Exercise: searching crystals that contain strontium for a wanted volume per atom

The task is to find, among 11 crystals that contain strontium, a crystal whose volume per atom is 19.831 Å³. A deviation of 0.500 Å³ is allowed. The calculations use PBEsol in Quantum ESPRESSO 7.5, one crystal after another. For every candidate we already know the mean atomic mass. The table gives it.

| candidate | structure | mean atomic mass (u) |
|---|---|---|
| SrPd2As2 | P4/nmm | 90.06 |
| SrZnSO | Cmcm | 50.26 |
| BaSrO4 | Cmmm | 48.16 |
| Sr2AuAs | Heusler | 111.78 |
| Sr2Fe2S2OF2 | I4/mmm | 45.01 |
| K2SrSb2O7 | I4/mmm | 43.44 |
| SrAuAs | P6_3/mmc | 119.84 |
| SrPbTe2 | P4/mmm | 137.50 |
| Ba2Sr2ZrHf3O12 | P4mm | 63.43 |
| Sr2SO | P4/mmm | 55.82 |
| Sr2ScNbO6 | Amm2 | 40.91 |

To choose, we look at earlier results for crystals that contain strontium. There, a larger volume per atom mostly goes with a higher mean atomic mass. The search begins with SrAuAs, which gives 24.072 Å³. This is too high. So we pick a crystal with a lower mean atomic mass: SrPd2As2, with 90.06 u. It gives 19.516 Å³. This is the crystal sought. We found it after two runs.